This section follows a search through 11 crystals that contain selenium for a mean nearest-neighbour distance of 2.4281 Å, with a tolerance of 0.0100 Å, where each candidate was calculated in turn with LDA in SIESTA. The mean atomic mass, already known for each candidate, is listed in the following table.

```
candidate	structure	mean atomic mass (u)
Cd3Te2Se	I-4m2	112
VSnSe2S2	P3m1	65
SnSeS	C2/m	77
Cd4TeSe2S	P3m1	96
Sb4Se3S3	P2/m	82
ZnCd2TeSe2	Immm	96
SiSn3Se8	C2/m	85
Ga4TeSeS2	P3m1	69
LiGeBSe4	I-4	58
Mg5TeSe2S2	Imm2	47
Mn2TeSe	P-6m2	79
```

For crystals that contain selenium, previous results indicate that the mean nearest-neighbour distance is mostly larger when the mean atomic mass is higher, and the search made use of this.

For Cd4TeSe2S, the first candidate, the calculated mean nearest-neighbour distance is 2.5929 Å. Being too high, the result leads to SnSeS, a candidate with a lower mean atomic mass of 77 u. Its calculation gives 2.6350 Å. Contrary to the rule of thumb, SnSeS takes the value further from the target, which shows that the mean atomic mass does not decide everything, and the search continues. To bring the value down, the search moves to a lower mean atomic mass and takes LiGeBSe4 (58 u), which gives 2.1815 Å. A linear estimate based on the last two results suggests a mean atomic mass of about 68 u. The nearest remaining candidate is Ga4TeSeS2, at 69 u, with a result of 2.4263 Å. This is the crystal that was sought, and the search ends here.